**Crystals of space group P4/mmm: search for a given mean nearest-neighbour distance**

The question was which of 11 crystals of space group P4/mmm has a mean nearest-neighbour distance of 2.1693 Å, within 0.0500 Å. We calculated the mean nearest-neighbour distance for one candidate at a time with PBEsol in VASP. The candidates and their already known mean atomic masses were as follows.

| candidate | mean atomic mass (u) |
|---|---|
| MnCo2Ni2W5 | 120.9 |
| NiRuGe2 | 76.3 |
| LaSc2BiO6 | 53.4 |
| Cd2AgH3O | 50.2 |
| Li2SnPbI6 | 110.1 |
| MgMnO2 | 27.8 |
| Ca2NbPbO6 | 47.6 |
| TaMo5 | 110.1 |
| RbBr2Cl | 70.2 |
| Ba2TeSe | 120.3 |
| LiInCl2 | 48.2 |

The choice followed earlier results for crystals of space group P4/mmm, in which a higher mean atomic mass was mostly accompanied by a larger mean nearest-neighbour distance.

We started with NiRuGe2, which gave 2.5532 Å. Since the result was too high, we chose LiInCl2, with a lower mean atomic mass (48.2 u). Its result was 2.9545 Å. For LiInCl2, the value moved away from the target, which showed that the mean atomic mass was not the only factor. We carried on with the search. Since the result was too high, we chose MgMnO2, with a lower mean atomic mass (27.8 u). Its result was 1.9950 Å. Too low. The next candidate, Ca2NbPbO6, had a higher mean atomic mass of 47.6 u and came out at 2.1897 Å. This was the crystal we were looking for, so the search ended after four runs.